# Tuning the distance to the site's neighbours of FeB (Cmcm) by share of Fe replaced by Cr

Aim: to find the share of Fe replaced by Cr at which the distance to the site's neighbours of FeB (Cmcm) reaches 2.1390 Å, within 0.0004 Å. Method: PBEsol calculations in VASP. The protocol allows calculations at 0, 8.33, 12.5 and 25 % and at no intermediate or further settings.

Starting at 0 %, the calculation yields 2.1155 Å. Since the result at the extreme setting was already too low, the search continues on the one remaining side with 12.5 %, which gives 2.1390 Å. With this result inside the tolerance, the search is concluded.